The question is at which share of Y replaced by In the band gap of YCuO2 (R-3m) reaches 3.3 eV, within 0.1 eV. Calculations with HSE06 in VASP 6.6.1 answer it. The crystal structures had been relaxed beforehand with PBEsol. Calculations are available only at 0, 33.3, 66.7 and 100 %, so the answer must be chosen from these settings.

At 66.7 %, the starting point, the result is 2.4 eV.

The value is below the target. As a single point gives no direction, the next run is at 100 %, which yields 1.7 eV.

The last two points, joined by a straight line, meet the target at roughly 24 %. The closest available setting is 33.3 %, with a result of 3.3 eV.

The target of 3.3 eV is thereby reached within the tolerance, after three runs in total.